## Finding the biaxial strain in the (100) plane that brings Sr10Si3Ge3 (F222) to a chosen density

To find where the density of Sr10Si3Ge3 (F222) comes to 3.98 g/cm³, within 0.01 g/cm³, we vary the biaxial strain in the (100) plane and calculate each setting with PBEsol in VASP. We can compute the crystal only at -1.5, 0, +1.5 and +3 %.

At +1.5 %, the calculation returns 3.81 g/cm³.

The current value is too low. It is known that stretching a crystal usually lowers its density, so the search shifts to 0 % and finds 3.90 g/cm³.

A straight line through the last two runs reaches the target at about -1.3 %. The nearest available setting is -1.5 %, and it gives 3.99 g/cm³.

That meets the target of 3.98 g/cm³ within the tolerance, so no further runs are needed.